Matching a prescribed mean nearest-neighbour distance within a set of crystals of space group R-3m

I want to find, among 8 crystals of space group R-3m, one with a mean nearest-neighbour distance of 2.185 Å, within 0.040 Å. I compute the candidates one after another with PBEsol in VASP 6.6.1. Known beforehand is the mean atomic mass of each candidate, as listed here:

```
candidate  mean atomic mass (u)
NaInS2                    50.48
Ba2CuBrO2                 75.02
Zr5CN4                    52.42
Nb2WMo2                  112.31
SrPb2P2O8                 53.23
BeB12C2                   10.85
Hf2Nb3C5                  69.58
Rh                       102.91
```

Among crystals of space group R-3m, a higher mean atomic mass has mostly gone with a larger mean nearest-neighbour distance in earlier results. I let this guide my choice.

1. The first candidate is Rh, which gives 2.665 Å.
2. The last value is too high. I continue with Hf2Nb3C5, whose mean atomic mass of 69.58 u is lower, and get 2.243 Å.
3. Since the result exceeds the target, I choose SrPb2P2O8, with a lower mean atomic mass of 53.23 u. It yields 1.754 Å.

I stopped the search after three runs. The results and the search rule point to a mean atomic mass between 53.23 u and 69.58 u for a crystal with a value near 2.185 Å, yet no candidate I have not yet computed lies in this interval. Of the crystals computed, Hf2Nb3C5 came closest, with 2.243 Å.